### Searching crystals that contain mercury for a chosen Debye temperature

Which of 12 crystals that contain mercury has a Debye temperature of 168.14 K, within 4.00 K? We calculate the Debye temperature for one candidate at a time, with r2SCAN in the unnamed code.

Below is the volume per atom of each candidate, as found in earlier calculations.

\begin{tabular}{lrr}
\hline
candidate & structure & volume per atom (Å³) \\
\hline
ZnHg3Se4 & Cm & 27.7 \\
HgCdTe2 & Cm & 35.4 \\
CdHgTeS & P-4m2 & 30.3 \\
Cd2HgSe2S & I-4m2 & 27.9 \\
Cu2HgSiTe4 & I-42m & 28.0 \\
CdHg3Te4 & P-43m & 35.5 \\
ZnCd2HgTe4 & Cm & 33.5 \\
Hg3TeS2 & P3m1 & 29.0 \\
Cu2HgSnTeSeS2 & Cm & 24.3 \\
ZnHg3Se4 & P-43m & 27.7 \\
Cu2HgSiTeSeS2 & Cm & 22.2 \\
Cu2HgGeTeSeS2 & Cm & 22.8 \\
\hline
\end{tabular}

The volume per atom helps us here. In earlier results for crystals that contain mercury, crystals with a larger volume per atom mostly had a lower Debye temperature.

The first candidate is Cu2HgSiTe4. Its Debye temperature comes out as 211.99 K.

This lies above the target. So we move to a larger volume per atom. HgCdTe2 has 35.4 Å³ and gives 146.54 K.

A linear estimate through the two most recent results gives a volume per atom of about 33.0 Å³. Of the candidates still available, ZnCd2HgTe4 lies nearest at 33.5 Å³, and its result is 166.29 K.

It is within the tolerance, so the search ends with this crystal.